Goal: find the pressure at which the minimum direct gap of Hg2Pb2SeS3 (P3m1) reaches 0.219 eV, within 0.005 eV. Calculations with PBEsol in VASP answer this. Calculations are available at 0, 1.5, 3 and 4.5 GPa and at no other settings.

Run one is at 4.5 GPa and gives 0.322 eV. Since the first run was at the end of the range and already came out too high, the search can move in one direction only. 3 GPa gives 0.293 eV. The last two runs give a linear estimate of about -0.8 GPa. Nearest available: 0 GPa, with 0.221 eV. Close enough to 0.219 eV, and the search stops here.